## Finding a crystal with a chosen substitution energy among hafnium-doped crystals

This section searches 11 hafnium-doped crystals for a substitution energy of 0.4 eV, with a tolerance of 0.1 eV. The substitution energy is calculated for each candidate in turn, with PBE in GPAW. The table below lists the distance to the site's neighbours of every candidate, taken from earlier calculations.

```json
[
  {"candidate": "VGaC2", "crystal structure": "R3m", "defect": "Hf-doped, cell of 28 atoms", "mean distance to neighbours (Å)": 2.1669},
  {"candidate": "TaB2", "crystal structure": "P6/mmm", "defect": "Hf-doped, +0.75% biaxial strain in the (0001) plane, cell of 24 atoms", "mean distance to neighbours (Å)": 2.4640},
  {"candidate": "Zr2BC", "crystal structure": "R-3m", "defect": "Hf-doped, cell of 28 atoms", "mean distance to neighbours (Å)": 2.3876},
  {"candidate": "CaBe2Ge2", "crystal structure": "P4/nmm", "defect": "Hf-doped, cell of 40 atoms", "mean distance to neighbours (Å)": 3.0747},
  {"candidate": "W3MoSi7Ge", "crystal structure": "Amm2", "defect": "Hf-doped, cell of 24 atoms", "mean distance to neighbours (Å)": 2.6902},
  {"candidate": "TiSi", "crystal structure": "Pnma", "defect": "Hf-doped, cell of 32 atoms", "mean distance to neighbours (Å)": 2.6896},
  {"candidate": "LiSc2Ga2", "crystal structure": "P4/mbm", "defect": "Hf-doped, cell of 30 atoms", "mean distance to neighbours (Å)": 3.1977},
  {"candidate": "Mo", "crystal structure": "bcc", "defect": "Hf-doped, cell of 32 atoms", "mean distance to neighbours (Å)": 2.7978},
  {"candidate": "ZrCuSiAs", "crystal structure": "P4/nmm", "defect": "Hf-doped, cell of 32 atoms", "mean distance to neighbours (Å)": 2.7864},
  {"candidate": "Li2TaNbS6", "crystal structure": "Pmc2_1", "defect": "Hf-doped, cell of 40 atoms", "mean distance to neighbours (Å)": 2.5419},
  {"candidate": "BaNaP6", "crystal structure": "Cm", "defect": "Hf-doped, cell of 32 atoms", "mean distance to neighbours (Å)": 2.6528}
]
```

For hafnium-doped crystals, earlier results suggest that the substitution energy is mostly higher where the distance to the site's neighbours is larger. The choice of candidates follows this trend.

For the first candidate, Hf-doped CaBe2Ge2, the result is 1.5 eV. The result is above the target. The next candidate, Hf-doped Li2TaNbS6, has a smaller distance to the site's neighbours of 2.5419 Å and gives −0.5 eV. On a straight line through the two latest results, the target corresponds to a distance to the site's neighbours near 2.7817 Å. Next is Hf-doped ZrCuSiAs, the closest of those left at 2.7864 Å. It gives 0.4 eV. This crystal is the one that was looked for, so the search ends after three runs.